This search concerned the pressure needed for Co2NiSi6 (P-3m1) to reach a volume per atom of 12.450 Å³, within 0.030 Å³. The volume per atom was calculated with optB88-vdW, using CP2K. Runs could be performed only at 0, 2, 4, 6 and 8 GPa.

Starting at 0 GPa, the first result was 13.023 Å³. Because pressure lowers the volume per atom, and the value obtained so far was too high, the appropriate next setting was 2 GPa. It gave 12.865 Å³. A linear estimate from the last two runs put the target at about 7.3 GPa, so the next run was made at the nearest available setting, 8 GPa. It gave 12.456 Å³. The result lay within the tolerance of the target, so the search for 12.450 Å³ was complete after three runs.